### Si5Ge3 (P-43m): adjusting biaxial strain in the (111) plane to reach a required volume per atom

The task is to find the biaxial strain in the (111) plane at which Si5Ge3 (P-43m) has a volume per atom of 21.98 Å³, to within 0.08 Å³. Calculations with PBE, run in the unnamed code, are used for this. The setting can take only the values -2.4, -1.2, 0, +1.2 and +2.4 %, and each run uses one of these.

Starting at 0 %, the calculation gives 21.55 Å³.

Result so far: too low. Physical basis for the next step: stretching a crystal usually gives it more volume. Next setting: +1.2 %, giving 21.98 Å³.

This is within the tolerance, so the search ends.